We want to find the biaxial strain in the (001) plane at which SrCaAl4Si4 (P2/m) has a density of 2.66 g/cm³, allowing 0.01 g/cm³ either way. Each run is a calculation with RPBE in SIESTA 5.4.2. Runs are available at -3, -2, -1 and 0 % and at no other settings.

A first calculation at 0 % yields 2.58 g/cm³. It helps to recall that stretching a crystal usually lowers its density. With the value too low, this points us toward -1 %, which gives 2.62 g/cm³.

A linear estimate from the last two runs points to about -2.0 %. The nearest setting available is -2 %, and there the result is 2.66 g/cm³. At -2 % we get 2.66 g/cm³, which meets the target. The search needed three runs.